Which of 9 crystals of two elements has a band gap of 2.30 eV, within 0.20 eV? The band gap is calculated for one candidate at a time with HSE06@PBE in GPAW. Before these calculations, each structure had been relaxed with PBE.

For all candidates, the mean atomic mass is known in advance. It is listed here.

| candidate | mean atomic mass (u) |
|---|---|
| CaSe (rock salt) | 59.52 |
| SiC (zinc blende) | 20.05 |
| SiO2 (I4/mmm) | 20.03 |
| InS (I4/mcm) | 73.44 |
| Rb2Se5 (P2_12_12_1) | 80.83 |
| BeTe (wurtzite) | 68.31 |
| CdS (P6_3mc) | 72.23 |
| GaN (NiAs type) | 41.87 |
| CO2 (C2/c) | 14.67 |

Among crystals of two elements, those with a higher mean atomic mass mostly have a smaller band gap. The search uses this as a guide. The search starts with Rb2Se5. The result is 1.85 eV. The result is below the target. The next candidate should have a lower mean atomic mass. CdS, at 72.23 u, gives 1.94 eV. Linear estimate from the last two results: mean atomic mass of about 37.83 u. Nearest remaining candidate: GaN, at 41.87 u. Result: 2.18 eV. The crystal meets the target. No further candidates are needed.